**A screen of films that contain oxygen for a desired electron affinity**

Calculations with r2SCAN in VASP 6.6.1 are used to search 11 films that contain oxygen for one whose electron affinity comes to 3.13 eV, allowing a deviation of 0.09 eV, with one candidate calculated at a time. The calculations start from crystal structures that had already been relaxed with PBEsol.

Earlier calculations have already provided the band gap for every candidate, and these values are collected below.

```
candidate       crystal structure                     film  band gap (eV)
ScAl2InO6(010)             P2_1/c                    7.7 Å           3.01
TiVO4(100)                   Cmmm                   12.9 Å           0.22
GaInO3(10-11)                 R-3                    8.6 Å           1.74
GeO2(0001)                 P3_221                    5.7 Å           2.60
SiO2(0001)                 P3_121                    5.5 Å           4.12
NbInO4(001)                  P2/c                   10.3 Å           3.18
Cu2O(111)                   Pn-3m                    9.8 Å           0.74
LaBiSe2O(101)              P4/nmm                    7.9 Å           0.27
ZrGeSeO3(001)                   –  10 Å, Se at the surface           0.62
Al2O3(0001)                P3_121                   11.0 Å           4.21
MgZn3O4(11-20)               P3m1                    6.5 Å           2.25
```

Previous results for films that contain oxygen suggest an opposing trend: where the band gap is larger, the electron affinity is mostly smaller, and the search draws on this. The search begins with GaInO3(10-11), whose electron affinity comes out as 4.97 eV. With the value too high, the next choice is Al2O3(0001), which has a larger band gap of 4.21 eV and gives 3.13 eV. The search therefore ends with this crystal, which matches the target of 3.13 eV after two runs.